For MgGa2GeN4 (I-4), the question was which biaxial strain in the (110) plane would bring the band gap to 1.966 eV, within 0.020 eV. Runs with PBEsol+D3(BJ) in VASP were made to settle it. Before these calculations, the crystal structures had been relaxed with PBEsol. Only -1.5, 0, +1.5 and +3 % were open to calculation, so the answer had to be chosen from among these values.

At +3 %, the first calculation gave 1.408 eV. With the first run at the end of the available range and its result too low, every remaining candidate lay on one side. We took 0 % next and obtained 1.955 eV. This fell within the tolerance, so the search was complete after two runs.